Which of 13 crystals of two elements reaches a density of 11.2 g/cm³, to within 0.4 g/cm³? Candidates are calculated in turn with LDA+SOC in the unnamed code.

Known values of mean atomic mass for the candidates are as follows.

| candidate | structure | mean atomic mass (u) |
|---|---|---|
| NbC | zinc blende | 52 |
| In2Pt | antifluorite | 142 |
| SnC | zinc blende | 65 |
| AlPt3 | I4/mcm | 153 |
| MoC | zinc blende | 54 |
| ScSe | rock salt | 62 |
| InP | zinc blende | 73 |
| AlCu3 | Cu3Au type | 54 |
| RuSi2 | fluorite | 52 |
| Zn3Al | Cu3Au type | 56 |
| AlPd3 | I4/mcm | 87 |
| WSi2 | I4/mmm | 80 |
| TaPd | R-3m | 144 |

Earlier results for crystals of two elements show that those with a higher mean atomic mass mostly have a higher density, and this guides the choice of candidates. Calculation starts with ScSe, whose density comes out at 5.4 g/cm³. This is too low, so a crystal with a higher mean atomic mass is next: In2Pt, with 142 u. It gives 11.2 g/cm³. This crystal is the one sought, which ends the search after two runs.